Using HSE06 in VASP 6.6.1, the density was computed candidate by candidate to find, among 11 crystals that contain nitrogen, one at 8.05 g/cm³ within 0.20 g/cm³. Each candidate is listed below together with its known mean atomic mass.

```
candidate         mean atomic mass (u)
Al2PN (Cm)                        24.7
MgAlNO (Pmc2_1)                   20.3
Sc2AlInN4 (P2/m)                  36.0
CaHfN2 (P4/nmm)                   61.6
BaHfN2 (P4/nmm)                   86.0
InBN2 (R3m)                       38.4
ScInN2 (P4/nmm)                   46.9
Si3N4 (P31c)                      20.0
Zn2P3C2N (Cc)                     32.7
LuMgNO (P4/mmm)                   57.3
ZnCN2 (I-42d)                     26.4
```

Among crystals that contain nitrogen, a higher mean atomic mass had mostly gone with a higher density in earlier results, and this was used to select the next candidate.

For ZnCN2, calculated first, the density came out as 3.25 g/cm³. The result fell short of the target, so a candidate with a higher mean atomic mass was calculated next. For BaHfN2, with 86.0 u, the result was 8.06 g/cm³. This value fell within the tolerance, so the crystal was accepted and the search was concluded.